Finding the share of Nb replaced by Ta for a set density in NbGaO4 (I-4m2)

The search varies the share of Nb replaced by Ta until the density of NbGaO4 (I-4m2) matches 6.962 g/cm³ within 0.100 g/cm³, using r2SCAN in the unnamed plane-wave code. Only the settings 0, 25, 50, 75 and 100 % are available for this search.

Starting at 0 %, the calculation gives 5.171 g/cm³. The opening run takes the outermost setting and falls short of the target. No setting lies further out, so the next candidate is 25 %. It gives 5.674 g/cm³. By a linear estimate from the last two runs, the target lies at about 89 %. At the nearest setting, 100 %, the result is 7.184 g/cm³. Since the results at 25 % and 100 % bracket the target, the search continues at 75 %, between the two. This gives 6.680 g/cm³. The settings 75 % and 100 % are neighbours, and the target of 6.962 g/cm³ lies between their results, but neither result falls within the tolerance. The closest is 100 %, with 7.184 g/cm³. A straight line between the two results reaches the target at about 89 %.